The aim is to find which of 10 crystals of space group P3m1 has an elastic constant C44 of 53.76 GPa, within 2.00 GPa. The elastic constant C44 is calculated for one candidate at a time with EAM in LAMMPS. For each candidate, the mean nearest-neighbour distance from earlier calculations is given below.

```
candidate   mean nearest-neighbour distance (Å)
Al3CuAg                                    2.61
NiCu3Pt                                    2.39
FeCo4Ni                                    2.50
Fe2Co2NiPd                                 2.52
AlCoNi                                     2.48
Al3NiCuPt                                  2.55
Co2Ni3Pd                                   2.50
Co3Ni4Cu                                   2.50
AlCuAg                                     2.72
Co11Pd3                                    2.51
```

The candidates are crystals of space group P3m1. For such crystals of space group P3m1, earlier results link a larger mean nearest-neighbour distance with a lower elastic constant C44 in most cases. The choice relies on this link. The first calculation, for Al3CuAg, yields an elastic constant C44 of 5.38 GPa. The value falls short of the target, so the search moves to a smaller mean nearest-neighbour distance. AlCoNi, at 2.48 Å, gives 65.02 GPa. Above target. Next is Fe2Co2NiPd, chosen for its larger mean nearest-neighbour distance (2.52 Å), with the result 47.32 GPa. On a linear estimate, the target corresponds to a mean nearest-neighbour distance of about 2.51 Å. Among the candidates not yet tried, Co11Pd3 is closest with 2.51 Å. Its result is 53.69 GPa. This crystal meets the target, which ends the search.